## Finding the pressure at which Ni2AsI (R3m) reaches a target lattice parameter c

The lattice parameter c of Ni2AsI (R3m) is to be brought to 20.05 Å, within 0.02 Å. The required pressure is found by runs with rev-vdW-DF2, done in VASP 6.6.1. Calculations can be carried out at 0, 0.5, 1 and 1.5 GPa, and at no other settings.

The first run is made at 0 GPa. It gives 20.20 Å. The present value is too high. The side to search is set by a known relation: pressure usually shortens the lattice parameters. Accordingly 1 GPa is used. It yields 19.91 Å. By a linear estimate, about 0.52 GPa is needed. This is rounded to 0.5 GPa. There, 20.05 Å is obtained. With this, the tolerance is met after three runs. No further runs are made.

The table below lists each run from the text above. The order is that in which the runs were made.

```
pressure (GPa)  c (Å)
0               20.20
1               19.91
0.5             20.05
```